## Selection of a crystal with a chosen in-plane Young's modulus from single layers

The goal is a crystal with an in-plane Young's modulus of 118 N/m, within 3 N/m, from among 12 single layers. Each candidate is computed separately using GFN1-xTB in tblite 0.8.0. The table lists the mean nearest-neighbour distance of each candidate, taken from earlier calculations.

```
candidate  mean nearest-neighbour distance (Å)
NbWSeS3                                 2.4209
GaN                                     1.9207
WMoSe4                                  2.5331
Nb3Se2S4                                2.4616
MoS2                                    2.4596
NbSe2                                   2.5453
BP                                      1.8649
B3P2N                                   1.5986
GeSiC2                                  1.8432
Si                                      2.2956
Ti3SnS8                                 2.3574
Si7C                                    2.0740
```

Earlier results for single layers show that those with a larger mean nearest-neighbour distance mostly have a lower in-plane Young's modulus. This guides the choice.

Si is calculated first and gives an in-plane Young's modulus of 57 N/m.

The result falls short of the target. The next candidate should have a smaller mean nearest-neighbour distance, and GeSiC2, at 1.8432 Å, is chosen. It yields 119 N/m.

The target was 118 N/m. This crystal meets it within the tolerance, so the search stops here.